This search looks for a crystal with a minimum direct gap of 6.440 eV, within 0.200 eV, among 12 crystals that contain silicon. Each candidate is calculated separately with SCAN as implemented in VASP. Geometries were taken from a prior relaxation with r2SCAN.

The table below gives the known mean atomic mass of every candidate.

| candidate | mean atomic mass (u) |
|---|---|
| Si3Ge4Sn (Pmm2) | 61.7 |
| SrHfSi3O9 (P-6c2) | 35.3 |
| TiSiO4 (Pmc2_1) | 23.3 |
| Al2SiO5 (Cmcm) | 20.3 |
| Al2SiO5 (P-1) | 20.3 |
| SiGeO4 (Cmmm) | 27.5 |
| ZrSiC2 (R3m) | 35.8 |
| Si5Ge3 (P3m1) | 44.8 |
| Si2SnO6 (C222) | 30.1 |
| ZrSiO4 (Pmma) | 30.6 |
| SiGeO4 (Pmma) | 27.5 |
| Si3Ge3SnC (Cm) | 54.1 |

For crystals that contain silicon, earlier results indicate that the minimum direct gap is mostly smaller where the mean atomic mass is higher. This trend is used to select the next candidate.

ZrSiC2 is calculated first. Its minimum direct gap is 1.299 eV. Since the value falls short of the target, the search moves to a lower mean atomic mass and takes Al2SiO5 (Cmcm) (20.3 u). Its result is 6.516 eV. The value is within the tolerance of the target, so this is the crystal that was looked for, and two runs were needed.